Calculations at the r2SCAN level in VASP 6.6.1 were used to locate the strain along [100] under uniaxial stress at which Ga3In2Sb5 (Imm2) attains a volume per atom of 31.29 Å³, to within 0.03 Å³. Runs can be carried out only at -3.6, -2.4, -1.2 and 0 %, with no intermediate settings.

The search starts at −2.4 % with a result of 30.90 Å³. It is known that stretching a crystal usually gives it more volume. As the value reached so far is too low, the search moves to the side this points to, where 0 % gives 31.29 Å³. With this result inside the tolerance, the search stops, having taken two runs in total.